**A search of crystals that contain nitrogen by effective hole mass**

The question is which of 8 crystals that contain nitrogen has an effective hole mass of 0.228 mₑ, within 0.020 mₑ. I calculated the effective hole mass for one candidate at a time, with PBE+D3(BJ) in Quantum ESPRESSO. The structures were not relaxed with the method used here. That step was done with PBEsol. I looked up the minimum direct gap for each candidate in earlier calculations. The table below lists them.

| candidate | minimum direct gap (eV) |
|---|---|
| Al5GaN6 (P31m) | 3.77 |
| BN (wurtzite) | 8.35 |
| AlN (wurtzite) | 4.16 |
| GaN (wurtzite) | 1.98 |
| B2PN (P-4m2) | 0.43 |
| Sr6SbPN2 (P4/mmm) | 0.34 |
| Mg6SbPN2 (P4/mmm) | 1.28 |
| Al2GaP2N (Imm2) | 0.83 |

Earlier results for crystals that contain nitrogen show that those with a larger minimum direct gap mostly have a larger effective hole mass. I used that to choose among the candidates.

The first candidate is B2PN. Its effective hole mass comes out as 0.268 mₑ. That is too high. So the next candidate has a smaller minimum direct gap: Sr6SbPN2, at 0.34 eV. It gives 0.246 mₑ. That settles it, after two runs in total.